At what pressure is the minimum direct gap of Zr2HfGeO8 (P-4m2) equal to 1.193 eV, within 0.010 eV? We settle this with PBE calculations in VASP. Only the settings 0, 2.5, 5 and 10 GPa can actually be computed here.

Starting at 0 GPa, we obtain 1.005 eV. We started at the edge of the range and landed too low. From here the search can only go one way, so we try 2.5 GPa. This gives 1.056 eV. Drawing a straight line through the last two results, we expect the target at about 9.2 GPa. At 10 GPa, the nearest setting we can use, the result is 1.199 eV. This is within the tolerance, and no further runs are needed.